The in-plane stress of ScGaIn2O6 (R3) depends on the biaxial strain in the (0001) plane. The aim is a value of 4.5 GPa, within 1.0 GPa. The runs use PBEsol in SIESTA 5.4.2. Calculations are available only at -3, -1.5, +1.5 and +3 %.

Run 1 is at +3 % and gives 9.8 GPa. A result that is too high calls for a change of setting. The change is chosen because more stretching needs more tensile stress. -1.5 % is taken next. It yields -5.3 GPa. A straight line through the last two runs reaches the target at about +1.4 %. The nearest available setting is +1.5 %. It gives 5.1 GPa. This value is close enough to the target. The search is complete.